# On the biaxial strain in the (001) plane required for a prescribed volume per atom of MnFeCoNi5 (Pmm2)

The question addressed here is at which biaxial strain in the (001) plane the volume per atom of MnFeCoNi5 (Pmm2) reaches 11.27 Å³, within 0.01 Å³. It is answered by MACE-MPA-0 calculations in MACE 0.3.16. Within the present scheme, calculations are possible exclusively at -0.5, 0, +0.5 and +1 %.

At 0 %, the first calculation yields 11.32 Å³.

The current value is too high. It is known that stretching a crystal usually gives it more volume. The search therefore moves to −0.5 %, which yields 11.27 Å³. The result is within the tolerance, so the search is complete after two runs.